# Tuning LiMnPO4 (Pnma) to a wanted uniaxial stress by varying the strain along [001] under uniaxial stress

The question is at which strain along [001] under uniaxial stress the uniaxial stress of LiMnPO4 (Pnma) reaches 4.1 GPa, within 0.4 GPa. I answered it with PET-OMat-S calculations in UPET 0.3.1. The settings available are -3, -1.5, +1.5 and +3 %. No other values can be run.

A first calculation at -1.5 % comes out at -2.0 GPa. The value so far is too low. Since more stretching needs more tensile stress, the next setting to try is +3 %, and that gives 3.9 GPa. The result is within the tolerance around the target, which ends the search after two runs.